The mean nearest-neighbour distance should be 2.42 Å, within 0.02 Å. Candidates: 14 crystals that contain molybdenum, calculated in turn with MACE-MPA-0 in MACE 0.3.16.

Candidates with their known mean atomic mass:

```
candidate	structure	mean atomic mass (u)
HfMo2	cubic Laves	123.5
MoSnS4	Cmmm	57.1
TaCo6Mo	P4/mmm	78.8
Mo3Si4Ge2	Fmm2	60.6
CuPtMo6	Pm-3	104.3
TiIr2Mo5	P-4m2	114.0
Al7Rh3WMo	P312	64.8
Ti2Mo2Si5Ge3	Amm2	53.8
Ti2CrMo3N6	P-31m	43.3
MoSiSn	P3_212	80.9
MnFeMo2	P4/mmm	75.7
Ti3Mo3CN5	P3m1	42.8
W2MoO9	P4/mmm	50.6
Al5CuWMo	P4/mmm	59.8
```

The choice of candidates follows a trend seen earlier for crystals that contain molybdenum. Those with a higher mean atomic mass mostly have a larger mean nearest-neighbour distance.

First candidate: TaCo6Mo, mean nearest-neighbour distance 2.54 Å. Too high, so a crystal with a lower mean atomic mass is next: Al7Rh3WMo (mean atomic mass 64.8 u). It gives 2.63 Å. Al7Rh3WMo went the wrong way despite its mean atomic mass, so the mean atomic mass alone does not decide. Continuing. To bring the value down, Ti2CrMo3N6 is chosen for its lower mean atomic mass (43.3 u). Result: 2.12 Å. Drawing a straight line through the last two results gives about 55.9 u for the mean atomic mass. Of those left, MoSnS4 (57.1 u) is nearest: 2.43 Å. The result is close enough to 2.42 Å, and the search ends with this crystal.